Finding a crystal with the right longitudinal speed of sound among crystals that contain sodium

The question here is which of 15 crystals that contain sodium has a longitudinal speed of sound of 2.76 km/s, within 0.10 km/s. We calculate the longitudinal speed of sound one candidate at a time with PET-MAD-S 1.6+D3(BJ) in UPET. The table below gives the mean atomic mass of each candidate, which we know in advance.

| candidate | structure | mean atomic mass (u) |
|---|---|---|
| NaIn2AgS4 | C2/m | 61.09 |
| KNaSe | P4/nmm | 47.02 |
| Na4SeS | Pmmn | 33.83 |
| NaBiS2 | Cmmm | 74.02 |
| NaAgCl2 | P4/mmm | 50.44 |
| NaCdF3 | cubic perovskite | 38.48 |
| NaHgSb | P6_3/mmc | 115.11 |
| NaAgSe | P4/nmm | 69.94 |
| NaLi2F3 | Immm | 15.64 |
| NaAsF4 | R-3m | 28.98 |
| Na3LiH4 | Pm-3m | 9.99 |
| NaYF4 | R-3m | 31.31 |
| Na2LiF3 | Immm | 18.32 |
| Na8SeS3 | Pm-3m | 29.92 |
| Na8Se3S | Pm-3m | 37.74 |

To choose the next candidate, we lean on earlier results for crystals that contain sodium, which show that those with a higher mean atomic mass mostly have a lower longitudinal speed of sound.

The first candidate is Na4SeS, which gives 4.68 km/s. The result exceeds the target, so a higher mean atomic mass is needed. NaAgSe has 69.94 u and gives 3.36 km/s. If we draw a straight line through the last two points, the target sits near a mean atomic mass of 86.35 u. The nearest remaining candidate is NaBiS2, at 74.02 u, which gives 4.03 km/s. That went the wrong way: NaBiS2 took us away from the target. The mean atomic mass is only a rough guide. A result that high called for a higher mean atomic mass. The next candidate, NaHgSb, with a mean atomic mass of 115.11 u, gave 2.75 km/s. So this crystal is the one we wanted, and we are done.